**Ge3SnO8 (P2): setting the formation energy by share of Ge replaced by Hf**

For Ge3SnO8 (P2), we search for the share of Ge replaced by Hf that gives a formation energy of −3.3079 eV/atom, with a tolerance of 0.0800 eV/atom. The calculations use r2SCAN in GPAW. The settings we are able to run are 0, 33.3, 66.7 and 100 %, and no others.

Our starting point is 33.3 %, with a result of −2.2370 eV/atom. We are above the target and do not yet know which way to go, so we also run at 100 %. That gives −3.2869 eV/atom. This is within the tolerance of the target, so the search stops here.